## Solving for the strain along [001] under uniaxial stress at which ZrHfGe2O8 (I-4) reaches a target minimum direct gap

At which strain along [001] under uniaxial stress does the minimum direct gap of ZrHfGe2O8 (I-4) come to 4.06 eV, within 0.01 eV? We answer this with PBEsol calculations in CP2K 2026.2. The search is limited to the settings -4.5, -3, -1.5 and 0 %.

We start at 0 %. The result is 4.12 eV. An extreme setting was tried first. The value there is too high. Only one direction is left open. Setting -1.5 % is run next. It yields 4.06 eV. This matches the target of 4.06 eV within the tolerance. The search ends after two runs.